# Which biaxial strain in the (001) plane brings the minimum direct gap of Ge2CSO (Cc) to a set value

Using PBE in VASP, we calculate the minimum direct gap of Ge2CSO (Cc) at several values of the biaxial strain in the (001) plane until it reaches 1.625 eV, within 0.008 eV. Calculations are available only at -1.5, -0.75, 0, +0.75 and +1.5 %, so the answer has to be chosen from among these settings.

At -0.75 %, the first run gives a value of 1.660 eV. That lies above the target. To learn which way to move, we add a run at +0.75 %, which gives 1.581 eV. A straight line through the last two runs reaches the target at about -0.09 %. The nearest available setting is 0 %, which gives 1.627 eV. The result agrees with 1.625 eV to within the tolerance, and no further runs are needed.

For reference, all of these runs are collected in the following table in the order they were made.

| strain (%) | minimum direct gap (eV) |
|---|---|
| -0.75 | 1.660 |
| 0.75 | 1.581 |
| 0 | 1.627 |